Searching crystals of space group C2/m for a chosen band gap

To find which of 13 crystals of space group C2/m reached a band gap of 2.872 eV, within 0.200 eV, candidates were calculated singly with HSE06 in VASP 6.6.1. The structures used here had first been relaxed with PBE. Before the search, the mean atomic mass was on hand for all candidates:

| candidate | mean atomic mass (u) |
|---|---|
| Y3InN4 | 54.70 |
| Y9Sc2InN12 | 48.87 |
| LaInCu2O4 | 55.60 |
| Hf3SiO8 | 57.63 |
| Ge3Sn2Te5 | 109.33 |
| NaPS3 | 30.03 |
| Ca2ZrTiO6 | 31.52 |
| ZnSnO3 | 46.42 |
| HfMo2SnS8 | 62.13 |
| NaZr2BiO6 | 51.04 |
| NaAuBr3 | 91.93 |
| ZrTi3O8 | 30.23 |
| LiAg3I4 | 104.77 |

Earlier results for crystals of space group C2/m showed that those with a higher mean atomic mass mostly had a smaller band gap, and this guided the choice. The first candidate was Ge3Sn2Te5, with a band gap of 0.421 eV. Too low, and the search moved to a lower mean atomic mass, choosing HfMo2SnS8 (62.13 u), which gave 0.000 eV. With HfMo2SnS8, the result drifted away from the target, showing that the mean atomic mass was not the whole story. The search carried on. With the result too low, the next pick was NaPS3, whose mean atomic mass was lower at 30.03 u. It gave 2.997 eV. This was the crystal in question, since its value lay within the tolerance of the target.